## The biaxial strain in the (010) plane at which HfTiSi2O8 (Pmmm) reaches a target density

The question was at which biaxial strain in the (010) plane the density of HfTiSi2O8 (Pmmm) comes to 5.996 g/cm³, within 0.020 g/cm³. We answered it with r2SCAN calculations in VASP 6.6.1. Only the settings -4.5, -3, -1.5 and 0 % can be computed.

A first calculation at -4.5 % yielded 6.301 g/cm³. So far the result is too high. It is known that stretching a crystal usually lowers its density. The search therefore moves to -1.5 %. There the value is 5.989 g/cm³. This lies within the tolerance of the target value. No further runs are needed.